**Matching a target band gap among crystals of space group Cm**

The question is which of 13 crystals of space group Cm has a band gap of 0.278 eV, within 0.050 eV. To answer it, the band gap is calculated with PBEsol in VASP, one candidate after the other. Before these calculations, all structures were relaxed with r2SCAN. The known values of the mean atomic mass for all candidates are as follows.

```json
[
  {"candidate": "GaB5Sb2As4", "mean atomic mass (u)": 56},
  {"candidate": "Sc3AlGa2N6", "mean atomic mass (u)": 32},
  {"candidate": "Ga5InP6", "mean atomic mass (u)": 54},
  {"candidate": "Al2InBi2As", "mean atomic mass (u)": 110},
  {"candidate": "Ga2InBi2As", "mean atomic mass (u)": 125},
  {"candidate": "Nb3W3C5", "mean atomic mass (u)": 81},
  {"candidate": "Cd4Te3Se", "mean atomic mass (u)": 114},
  {"candidate": "Mg4ZnCd2O7", "mean atomic mass (u)": 36},
  {"candidate": "Al3Ga4As7", "mean atomic mass (u)": 63},
  {"candidate": "SiGe2Pb", "mean atomic mass (u)": 95},
  {"candidate": "GaB5As6", "mean atomic mass (u)": 48},
  {"candidate": "AlIn5As6", "mean atomic mass (u)": 88},
  {"candidate": "B4PN3", "mean atomic mass (u)": 15}
]
```

Within crystals of space group Cm, those with a higher mean atomic mass have mostly shown a smaller band gap in earlier results, and this guides the search. The search begins with Nb3W3C5. Its band gap is 0.000 eV. To bring the value up, the search moves to a lower mean atomic mass. With 56 u, GaB5Sb2As4 is chosen, and it gives 0.283 eV. This is the crystal that was sought, and no further candidates need to be checked.